Here the question is which of 15 crystals that contain tin gives a density of 3.954 g/cm³. A deviation of 0.100 g/cm³ is allowed. The density is calculated candidate by candidate, using r2SCAN+rVV10 in VASP.

The mean atomic mass is already available for all candidates. The table gives it.

```
candidate,structure,mean atomic mass (u)
CdSnSe2,P-6m2,97.3
Sn2Sb2Te5,R3m,124.3
SiGe3Sn2,P3m1,80.6
TiSnSe2S2,P2/m,64.8
SnO2,Pbcn,50.2
Ge4Sn4SeS7,P1,66.8
GeSnS2,P2_1/c,63.9
Ge2SnPbTe5,P3m1,123.2
MgSn5Se6,P4mm,91.0
LiAg2Sn,Heusler,85.3
Sn2TeSe3,P3m1,100.3
SrSnS3,P6_3mc,60.5
SnCl2,CdI2 type,63.2
MgSn5S6,P4mm,67.5
SnSe2,P6_3mc,92.2
```

Among crystals that contain tin, a higher mean atomic mass mostly goes with a higher density. Earlier results show this. We use it to pick the next candidate.

First comes MgSn5S6. Its result is 4.488 g/cm³. Too high. The next candidate needs a lower mean atomic mass. That is SrSnS3, at 60.5 u. Its result is 3.961 g/cm³. The value lies within the tolerance. The crystal we wanted has been found.